The question was at which biaxial strain in the (110) plane the mean nearest-neighbour distance of WSi2 (I4/mmm) reached 2.5891 Å, within 0.0010 Å. It was answered with HSE12s+SOC calculations in the unnamed plane-wave code. Runs were available for -0.5, 0, +0.5 and +1 %, and only for these.

The search began at 0 %, which gave 2.5760 Å. +1 % was run next and gave 2.5891 Å. It lay on the side indicated by physics, since stretching a crystal usually moves its atoms apart and the value so far had been too low. This was within the tolerance, and the search ended after two runs.